### Finding the share of In replaced by Al that gives InN (zinc blende) a chosen volume per atom

This section searches for the share of In replaced by Al that gives InN (zinc blende) a volume per atom of 11.7 Å³, within 0.3 Å³, using PET-OMat-S in UPET. Runs are limited to 0, 25, 50, 75 and 100 %, and no other setting can be chosen.

Our first setting is 100 %. The result is 10.7 Å³. With the first result too low and the first setting already at the edge of the range, there is only one direction left to search. Running 75 % next gives 11.8 Å³. That is close enough to 11.7 Å³ to fall within the tolerance, and the search stops after two runs. An interpolation between the runs puts the exact value of 11.7 Å³ at about 77.3 %.